Calculations with SevenNet-0 in SevenNet are used, one candidate at a time, to find which of 13 crystals of space group P3m1 has a bulk modulus of 252.17 GPa to within 8.00 GPa.

For each candidate, the volume per atom is already known from earlier calculations and is given in the following table.

<table>
<tr><th>candidate</th><th>volume per atom (Å³)</th></tr>
<tr><td>Al2CuIr</td><td>14.41</td></tr>
<tr><td>AlGaB2N4</td><td>8.48</td></tr>
<tr><td>Hg6TeSe5</td><td>31.86</td></tr>
<tr><td>Al3GaSb2As2</td><td>26.86</td></tr>
<tr><td>Zn5HgO6</td><td>13.25</td></tr>
<tr><td>HfWN</td><td>13.66</td></tr>
<tr><td>Li3LaAsP</td><td>18.80</td></tr>
<tr><td>WSiC2</td><td>11.54</td></tr>
<tr><td>LuYO3</td><td>13.32</td></tr>
<tr><td>ZnCuO2</td><td>12.06</td></tr>
<tr><td>Ti2NbAlC2</td><td>13.14</td></tr>
<tr><td>MgZn5Cd2S8</td><td>22.01</td></tr>
<tr><td>ScGaN2</td><td>13.26</td></tr>
</table>

Within crystals of space group P3m1, earlier results show that the bulk modulus is mostly lower where the volume per atom is larger. This tendency guides the selection.

The first candidate is LuYO3, with a bulk modulus of 152.25 GPa.

Next comes AlGaB2N4, chosen for its smaller volume per atom of 8.48 Å³ because the last result was too low, and it yields 257.71 GPa.

Since the result is close enough to the target of 252.17 GPa, this is the crystal sought, found after two runs.